At which strain along [100] under uniaxial stress does the effective hole mass of Cs2Te3 (Cmc2_1) come to 1.190 mₑ, within 0.008 mₑ? This is determined by calculations with r2SCAN in VASP. No settings other than -2, -1, 0, +1 and +2 % can be run.

Starting at 0 %, the result is 1.253 mₑ. Above target. A run at +2 % is added to determine the direction and returns 1.349 mₑ. Fitting a straight line to the last two results puts the target near -1.3 %. A run at -1 %, the nearest available setting, yields 1.217 mₑ. By a linear estimate the target lies at about -1.6 %. The nearest setting, -2 %, is run next and gives 1.188 mₑ. That meets the target of 1.190 mₑ within the set tolerance, so no further runs are needed.

The runs described above are listed below in the order in which they were carried out.

```
strain (%)  hole mass (mₑ)
0                    1.253
2                    1.349
-1                   1.217
-2                   1.188
```